The density of NbCrSe2S2 (P2/m) was to be brought to 5.160 g/cm³, within 0.007 g/cm³, by choice of the strain along [010] under uniaxial stress. The runs used rev-vdW-DF2 in VASP. The set of settings was fixed in advance at -2.4, -1.2, 0, +1.2 and +2.4 %, so runs could be made at these values only.

At -2.4 %, the first run gave 5.263 g/cm³. With the value so far too high, the search moved to the side indicated by the physics, because stretching a crystal usually lowers its density. The run at 0 % gave 5.198 g/cm³. A straight line through the last two runs reached the target at about +1.4 %. The nearest setting available, +1.2 %, gave 5.163 g/cm³. That met the target of 5.160 g/cm³ within the tolerance, so the search stopped.